### Reaching a chosen minimum direct gap in LaYTa2O8 (C2) by adjusting biaxial strain in the (001) plane

Our aim is to tune the biaxial strain in the (001) plane until the minimum direct gap of LaYTa2O8 (C2) equals 4.350 eV within 0.007 eV, with every step computed using PBE in the unnamed plane-wave code. In answering it, we can draw only on calculations at -0.75, 0, +0.75 and +1.5 %, the settings at which runs are possible.

The first run, at 0 %, gives 4.262 eV. This is too low, and a single run does not tell us which way to move, so a second run is made at +1.5 %. It gives 4.345 eV. The result is close enough to the target value of 4.350 eV to fall within the tolerance, and the search is complete after two runs.